### GeSn2Se6 (single layer): mean nearest-neighbour distance against share of Se replaced by Te

Runs in GPAW with PBEsol are used to find the share of Se replaced by Te at which the mean nearest-neighbour distance of GeSn2Se6 (single layer) comes to 2.786 Å, to within 0.010 Å. No setting other than 0, 16.7, 66.7, 83.3 and 100 % can be run.

At 0 %, the first calculation gives 2.624 Å. The first run used the setting at one end of the range, and its value was too low. Only settings on one side remain, so 16.7 % is next. It gives 2.648 Å. That moved towards the target without reaching it, so the next run goes further, to 66.7 %. It gives 2.747 Å. A straight line through the last two runs reaches the target at about 86 %. The nearest available setting, 83.3 %, gives 2.788 Å. The result is within the tolerance. The search is complete after four runs.